Adjustment of pressure to reach the required maximum zone-centre phonon frequency without LO shift of BP (wurtzite)

The objective was a maximum zone-centre phonon frequency without LO shift of 827 cm⁻¹ (tolerance 3 cm⁻¹) for BP (wurtzite), adjusted through the pressure. Runs were done in Quantum ESPRESSO with PBEsol. Runs were possible only at 0, 4, 8 and 16 GPa.

The first run, at 0 GPa, gave 808 cm⁻¹.

Since the first run was already at the limit of the range and gave too low a value, the remaining settings all lay in one direction. 4 GPa was selected next. Result: 826 cm⁻¹. This satisfied the target value, 827 cm⁻¹, within the tolerance. The search was stopped after two runs.